**Density of GaCuO2 (R3m) as a function of pressure**

We look for the pressure at which GaCuO2 (R3m) has a density of 5.81 g/cm³. A deviation of up to 0.01 g/cm³ is accepted. Each run is a SevenNet-l3i5 calculation with SevenNet 0.13.0. The list of possible settings is fixed: 0, 1.5, 3 and 6 GPa. Runs at other settings are not possible.

We start at 0 GPa. The result is 5.54 g/cm³. So far the result is too low. From physics, pressure raises the density. The next setting is chosen on the side this points to. 1.5 GPa gives 5.62 g/cm³. Drawing a straight line through the last two results gives about 5.1 GPa. The next run is at 6 GPa, the nearest option. The result is 5.81 g/cm³. That is close enough to 5.81 g/cm³. We stop after three runs.